Target: density of Sr2TiNbO6 (P4/mmm) equal to 5.283 g/cm³, tolerance 0.010 g/cm³. Variable: biaxial strain in the (110) plane. Method: WC. Program: SIESTA 5.4.2. Runs are available only at the following settings: -1.2, 0, +1.2 and +2.4 %.

At 0 %, the calculated value is 5.475 g/cm³.

The current result is too high. It is known that stretching a crystal usually lowers its density. Accordingly, +2.4 % is chosen next. Result: 5.282 g/cm³.

The search is terminated: the tolerance is satisfied after two runs.